Calculations with PBEsol, performed in the unnamed plane-wave code, are used to determine the share of Sb replaced by P at which the effective hole mass of Al5In2Sb6As (Cm) equals 0.27 mₑ to within 0.01 mₑ. Calculations are available only at the following settings: 0, 33.3, 50, 83.3 and 100 %.

At 83.3 %, the initial calculation yields 0.37 mₑ. The value is too high. Since one run alone does not indicate the direction, a further calculation is performed at 100 %. It yields 0.43 mₑ.

A linear estimate from the last two runs places the target near 55 %. The closest setting available is 50 %, which yields 0.30 mₑ. According to a linear estimate based on the last two runs, the target should be met at about 38 %. At 33.3 %, the nearest setting that can be used, the result is 0.27 mₑ. This is within the tolerance around the target, and no further runs are needed. The search required four runs in total.

The following table summarises all runs in the sequence in which they were performed.

| share replaced (%) | hole mass (mₑ) |
|---|---|
| 83.3 | 0.37 |
| 100 | 0.43 |
| 50 | 0.30 |
| 33.3 | 0.27 |